Which of 12 crystals that contain lead has a formation energy of -1.5733 eV/atom, within 0.1000 eV/atom? The formation energy is calculated with LDA in Quantum ESPRESSO, one candidate at a time. For each candidate, the volume per atom from previous calculations is given in the table below.

| candidate | volume per atom (Å³) |
|---|---|
| SiPbO3 (Cm) | 13.8 |
| CaZrAl2Pb2 (I4mm) | 22.2 |
| Tl3Pb (P6_3/mmc) | 27.5 |
| MgTi2PbO6 (I4mm) | 12.2 |
| Nb6SiPb (Pm-3) | 17.2 |
| PbGeO3 (Cm) | 14.3 |
| LaPb3 (Cu3Au type) | 28.1 |
| Pb2SeS (P4/mmm) | 26.2 |
| ZrTiPb2O6 (I4mm) | 13.0 |
| Mg2PbPBr3 (P4/mmm) | 25.3 |
| Sn3Pb4Se7 (R-3m) | 26.6 |
| Pb3TeSeS (P3m1) | 28.1 |

Earlier results for crystals that contain lead show that a larger volume per atom mostly comes with a higher formation energy. This trend guides the choice of candidates.

1. The search starts with SiPbO3, which gives -2.1326 eV/atom.
2. The value lies below the target, so Nb6SiPb, whose volume per atom is larger at 17.2 Å³, is calculated next. It gives -0.1459 eV/atom.
3. Linear estimation from the last two results places the target near a volume per atom of 14.8 Å³. The closest remaining candidate is PbGeO3, at 14.3 Å³, which gives -1.5359 eV/atom.

This crystal therefore meets the criterion, and the search stops after three runs.